# Determination of the strain along [100] under uniaxial stress at which Ge8TeSe5S2 (Pm) reaches a target minimum direct gap

This search determines the strain along [100] under uniaxial stress that brings the minimum direct gap of Ge8TeSe5S2 (Pm) to 0.656 eV, within 0.010 eV. Calculations use rev-vdW-DF2 and are performed in Quantum ESPRESSO. Runs are available only at the following settings: -2, -1, 0, +1 and +2 %.

Run 1, at 0 %: 0.681 eV. Result too high. To establish the direction, the next run is at -1 %: 0.633 eV. No available setting meets the tolerance. The target of 0.656 eV falls between the results for -1 % and 0 %, which are adjacent settings. Closest result: 0.633 eV, with -1 %. A straight line between the two results gives the target at approximately -0.5 %.